We want to find, among 14 crystals that contain niobium, one with a formation energy of −0.63 eV/atom give or take 0.10 eV/atom. Each candidate is calculated in turn using SIESTA 5.4.2 with PBE.

Here is the volume per atom for each candidate, as found in earlier calculations.

\begin{tabular}{lrr}
\hline
candidate & structure & volume per atom (Å³) \\
\hline
NbAs & I4\_1md & 17.96 \\
NbW3O8 & P2/m & 11.48 \\
ZrNbCo4Si4 & C2/m & 13.30 \\
ZrTaNb5N7 & Cm & 11.10 \\
TaNb2VAs2P2 & Pmn2\_1 & 16.36 \\
NbWC & R3m & 13.36 \\
ZrHfNb2W2 & Imm2 & 19.34 \\
NbW2Mo & P2/m & 16.50 \\
NbS2 & I4\_1/amd & 19.39 \\
KNbSe3 & R3m & 28.15 \\
NaLiNbO2 & Cm & 13.02 \\
Ba2NbRuO6 & Fm-3m & 13.57 \\
NbNiSi & half-Heusler & 15.29 \\
Ti3NbO8 & C2/m & 11.05 \\
\hline
\end{tabular}

The search draws on a trend seen in earlier results for crystals that contain niobium: a larger volume per atom mostly comes with a higher formation energy.

First up is NbW3O8. The calculation gives a formation energy of −2.05 eV/atom.

The result is below the target. Next is NbAs, whose volume per atom is larger at 17.96 Å³, and it comes out at −0.65 eV/atom.

The result lies within the tolerance, which makes this crystal the answer.